The question for C (diamond) is which strain along [111] under uniaxial stress gives a volume per atom of 5.672 Å³ within 0.010 Å³. Runs with PBEsol in Quantum ESPRESSO 7.5 settle it. The available runs cover -2.4, -1.2, 0, +1.2 and +2.4 % and no other settings.

We start at -1.2 % and obtain 5.550 Å³.

So far the result is too low. It is known that stretching a crystal usually gives it more volume. This points to +1.2 % as the next setting, which yields 5.671 Å³. With this, the target is met and the search is complete.